I looked for a crystal with a band gap of 0.8 eV, within 0.1 eV, among 10 crystals that contain germanium, working through them one at a time with HSE06@PBE in GPAW 26.7.0. The geometries come from an earlier relaxation with r2SCAN+rVV10, not from these calculations.

I started from the known mean atomic mass of each candidate, listed in the table below.

```
candidate,structure,mean atomic mass (u)
Ge4TeSe3,Pm,82
GeSb2Te3Se,Pm,111
Ge4Se3S,Pm,70
Ge3PbSe4,Pm,93
Ba2GeSnF8,P4mm,51
GeSnBi4Te8,C2/m,146
GeSnSb4Te8,C2/m,121
Ge2OF2,C2/m,40
GeO,P4/nmm,44
GeBiSbTe4,C2/m,131
```

In earlier results for crystals that contain germanium, the ones with a higher mean atomic mass mostly have a smaller band gap, so I picked candidates with that in mind. For Ba2GeSnF8, the first one I calculated, the result was 4.5 eV. This was too high, which called for a higher mean atomic mass. I chose GeSnBi4Te8 at 146 u, and the result was 0.9 eV. This time the result was 0.9 eV for GeSnBi4Te8, close enough to 0.8 eV, and two runs had been enough.